At which pressure does the effective electron mass of HfSi2GeO8 (Pmmm) come to 0.463 mₑ, within a tolerance of 0.005 mₑ? This is established through calculations with PBEsol using GPAW. Calculations can be performed only at the following settings: 0, 5, 10 and 20 GPa.

A first calculation is carried out at 0 GPa and returns 0.434 mₑ.

Because the initial run employed an extreme setting and its result fell short of the target, the search can continue in one direction only. The setting 5 GPa is taken next and yields 0.461 mₑ.

The result is therefore close enough to the target of 0.463 mₑ, and the search ends after two runs.